Find the share of Cd replaced by Zn that brings the band gap of CdS (wurtzite) to 1.979 eV within 0.050 eV. Calculations use PBE in SIESTA. Restrict the search to 0, 33.3, 66.7, 83.3 and 100 %, since these are the only settings at which runs can be carried out.

At 66.7 % the result is 1.825 eV. This is too low, and one run does not show which way to go, so a second run is made at 100 %. It gives 2.243 eV. A linear estimate from the last two runs puts the target near 79 %. We take the closest setting, 83.3 %, and obtain 2.000 eV. That is close enough to the target, so we stop here.